To identify which of 12 point defects in crystals that contain silicon had a maximum gap near the Fermi level of 1.05 eV within 0.10 eV, the candidates were calculated individually with r2SCAN in GPAW 26.7.0. The table below gives the change in volume per atom of every candidate, as known from previous calculations.

\begin{tabular}{lrrr}
\hline
candidate & crystal structure & defect & change in volume (\%) \\
\hline
Si3Ge4Sn & P-43m & Ga-doped, cell of 32 atoms & -1.41 \\
SiGe & P-6m2 & 12.5\% P & -1.40 \\
Si5Ge7 & R3 & As-doped, cell of 24 atoms & 1.03 \\
Si3N4 & I-43d & S-doped, cell of 28 atoms & 4.68 \\
Si3Ge & Pmma & Ga-doped, cell of 32 atoms & 0.58 \\
SiGe4 & C2/m & 16.7\% Ga & 0.51 \\
Mg2Si & antifluorite & As-doped, cell of 24 atoms & -0.03 \\
Si3Bi2O9 & P6\_3/m & Se-doped, cell of 28 atoms & 8.81 \\
SiC & wurtzite & Se-doped, cell of 36 atoms & 2.55 \\
SnSiO4 & P-42\_1m & Bi-doped, cell of 24 atoms & 3.47 \\
Si3Ge2 & R-3m & Sb-doped, cell of 30 atoms & 1.52 \\
ZrSiC2 & R3m & Ga-doped, cell of 28 atoms & 1.28 \\
\hline
\end{tabular}

The choice of candidates was guided by earlier results for point defects in crystals that contain silicon, in which the maximum gap near the Fermi level was mostly larger where the change in volume per atom was larger.

The first calculation, for SiGe4 with 16.7% Ga, yielded 0.54 eV. To raise the result, a candidate with a larger change in volume per atom was selected, namely Sb-doped Si3Ge2 (1.52 %). It gave 0.51 eV. Against the expected tendency, Sb-doped Si3Ge2 gave a value further from the target, so the change in volume per atom could not account for everything. As the value fell short of the target, the next candidate was Se-doped SiC, whose change in volume per atom was larger at 2.55 %. The result was 1.08 eV. This result identified the crystal that had been sought, after three runs.